Problem: find the biaxial strain in the (0001) plane for which the density of SiC (R3m) equals 3.26 g/cm³ within a tolerance of 0.01 g/cm³. Calculations use Vashishta in LAMMPS 22 Jul 2025. Consider only -1.6, -0.8, 0, +0.8 and +1.6 %, since runs at any other setting are not possible here.

The run at 0 % returns 3.23 g/cm³.

With the value too low, the next setting is chosen on the side indicated by the fact that stretching a crystal usually lowers its density. This is -0.8 %, and the result is 3.26 g/cm³.

The tolerance is satisfied, and the search is complete.